## Which of the crystals of space group R3m has the desired estimated Vickers hardness?

The task is to find, among 12 crystals of space group R3m, one whose estimated Vickers hardness equals 6.25 GPa to within 0.20 GPa. Candidates are calculated one after another with PET-MAD-S 1.6, using UPET 0.3.1. Earlier calculations provide the mean nearest-neighbour distance of each candidate, as listed below.

| candidate | mean nearest-neighbour distance (Å) |
|---|---|
| In5AsP4 | 2.56 |
| Ga3In2P5 | 2.41 |
| Si2GeSn2 | 2.54 |
| Ga7AsP6 | 2.36 |
| AlGa2InSb4 | 2.68 |
| Al4P3N | 2.19 |
| Ga7Sb5As2 | 2.57 |
| Al2Ga2InP5 | 2.38 |
| Al3Ga4N7 | 1.91 |
| Al2Ga2InAs5 | 2.47 |
| InBP2 | 2.13 |
| Al2Ga2InSb5 | 2.68 |

Previous results for crystals of space group R3m reveal that the mean nearest-neighbour distance and the estimated Vickers hardness tend to move in opposite directions, those with a larger mean nearest-neighbour distance mostly having a lower estimated Vickers hardness. This helps to narrow the search.

Beginning with Al2Ga2InAs5, the estimated Vickers hardness is found to be 5.52 GPa. The result falls short of the target, and the search turns to a smaller mean nearest-neighbour distance. The choice is Ga3In2P5, at 2.41 Å, which yields 6.16 GPa. With this value close to 6.25 GPa, the search has found its crystal after two runs.